Identification of a crystal with a specified substitution energy among copper-doped crystals

The following question is considered: which of 11 copper-doped crystals has a substitution energy of 6.76 eV, within 0.20 eV? The substitution energy is obtained with MACE-MPA-0 in MACE, one candidate after another.

The distance to the site's neighbours of each candidate is known from earlier calculations and is listed in the table below.

```
candidate     crystal structure                                                                defect  mean distance to neighbours (Å)
Mg3Zn3Se5O                   R3                                            Cu-doped, cell of 24 atoms                            1.982
MgBe3O4                   I-42m                                            Cu-doped, cell of 64 atoms                            1.955
Ni2AgSn                 Heusler                                            Cu-doped, cell of 32 atoms                            2.699
SrIr2               cubic Laves                                            Cu-doped, cell of 24 atoms                            2.769
CoNiSi4                    R-3m                                            Cu-doped, cell of 24 atoms                            2.416
Na2Nb4O11                  C2/m                                            Cu-doped, cell of 34 atoms                            2.456
Nb4NiSi                  P4/mcc                                            Cu-doped, cell of 24 atoms                            2.633
ZnS                      P6_3mc  Cu-doped, +1.6% biaxial strain in the (0001) plane, cell of 32 atoms                            2.321
BN                     wurtzite                                            Cu-doped, cell of 48 atoms                            1.841
Ni4Pt4Si5Ge3                 Pm                                            Cu-doped, cell of 32 atoms                            2.611
ZrNi2Si2                 I4/mmm                                            Cu-doped, cell of 25 atoms                            2.320
```

Earlier results for copper-doped crystals show that those with a larger distance to the site's neighbours mostly have a lower substitution energy. This is used to guide the choice of candidates.

The search begins with Cu-doped Nb4NiSi, and its substitution energy is found to be 0.87 eV. Since the value falls short of the target, a candidate with a smaller distance to the site's neighbours is chosen, namely Cu-doped BN (1.841 Å). The calculation yields 6.68 eV. The result lies within the tolerance of the target, so this is the crystal that was looked for, and the search is concluded after two runs.